### Identifying a crystal with the required shear modulus from among crystals of space group P-3m1

The task is to find which of 12 crystals of space group P-3m1 has a shear modulus of 52.11 GPa, to within 3.00 GPa. The shear modulus is calculated for one candidate at a time with PET-MAD-S 1.6 in UPET. Previous calculations provide the mean nearest-neighbour distance for each candidate, as follows.

| candidate | mean nearest-neighbour distance (Å) |
|---|---|
| Ru3WN4 | 2.087 |
| CuAu2Sn3 | 2.717 |
| Si2Ge | 2.366 |
| HfTiN2 | 2.188 |
| KInBr2 | 3.306 |
| Ge3TeS2 | 2.779 |
| Mg3P2 | 2.584 |
| La2CdPd4Pb | 2.882 |
| GaIn2H9 | 1.796 |
| La2YCd3 | 3.287 |
| Zr2MoN3 | 2.237 |
| GaTlAg2O4 | 2.091 |

The selection draws on earlier results for crystals of space group P-3m1, in which a larger mean nearest-neighbour distance has mostly been accompanied by a lower shear modulus.

The first calculation, for Zr2MoN3, yields 87.22 GPa. Since the value is too high, the search moves to a larger mean nearest-neighbour distance and takes CuAu2Sn3 (2.717 Å), which yields 23.36 GPa. The last two results, joined by a straight line, point to a mean nearest-neighbour distance of about 2.501 Å. Mg3P2, with 2.584 Å, is the closest remaining candidate and gives 34.81 GPa. The straight line through the two latest results meets the target at a mean nearest-neighbour distance of about 2.383 Å. Among the remaining crystals Si2Ge, with 2.366 Å, is closest, and its result is 50.35 GPa. The result lies within tolerance of the target of 52.11 GPa, so the search closes with this crystal.